Tuning the band gap of MnWO4 (P2/c) by biaxial strain in the (100) plane

Target: a band gap of 0.792 eV for MnWO4 (P2/c), within 0.009 eV. Setting varied: biaxial strain in the (100) plane. Method: PBE in SIESTA. The structures used here come from an earlier relaxation with PBEsol. Values are available at 0, +1.5, +3 and +4.5 %. Other settings have no entries.

First run: at 0 %, 0.681 eV. The first result, from an end setting, was too low. Settings on one side are all that is left. We try +3 % next. The result is 0.789 eV. The result is within the tolerance, so no further run is needed.